Search among 13 crystals that contain carbon for a degree of spin polarisation near the Fermi level of 12.32 %, tolerance 2.00 %. Method: LDA in VASP, one candidate per run. Geometry relaxation was done with a different method, PBEsol, before these calculations. Known mean atomic mass for all candidates:

\begin{tabular}{lrr}
\hline
candidate & structure & mean atomic mass (u) \\
\hline
Fe3Co3Pb2C2 & Pmmm & 78 \\
ScFeBC & P4mm & 31 \\
Fe3Co3Pb2C2 & P-4m2 & 78 \\
MnCrB7C & Pm & 19 \\
LuFeBC & P4mm & 63 \\
Mn3In2Re3C2 & P4mm & 98 \\
Mn6In2CN & P4/mmm & 59 \\
Cr3Fe3Ni2C2 & P-4m2 & 46 \\
CrWCN & I-4m2 & 65 \\
FeCO3 & R-3c & 23 \\
La3Mn3Al2C2 & P-4m2 & 66 \\
Mn3In2Ru3C2 & P4mm & 72 \\
ZrCrCN & P4/mmm & 42 \\
\hline
\end{tabular}

Guide for the choice: among crystals that contain carbon, a higher mean atomic mass has mostly come with a lower degree of spin polarisation near the Fermi level in earlier results.

We start with ZrCrCN. Result: 55.07 %. Above target. Next candidate: Fe3Co3Pb2C2 (Pmmm), whose mean atomic mass is higher at 78 u. Result: 1.32 %. The last two results, on a straight line, point to a mean atomic mass of about 71 u. Mn3In2Ru3C2 (72 u) is nearest and gives 11.40 %. This is the crystal in question, and the search is done.